The aim of this part is to find the share of K replaced by Cs at which the lattice parameter a of KCl (rock salt) reaches 6.78 Å, to within 0.03 Å, using PBEsol calculations in VASP. Only the settings 0, 25, 50, 75 and 100 % were available for the runs.

At 100 %, the first calculation gives 6.90 Å. Run one used an end setting and came out too high. That leaves settings on one side only. Next is 50 %, which gives 6.65 Å. A straight line through the last two runs reaches the target at about 76 %, so the next run was made at the nearest available setting, 75 %, which gives 6.79 Å. This is close enough to the target of 6.78 Å, so the search ended after three runs.

To give a complete picture, the runs are set out below in the same order in which they were made.

```
share replaced (%)  a (Å)
100                  6.90
50                   6.65
75                   6.79
```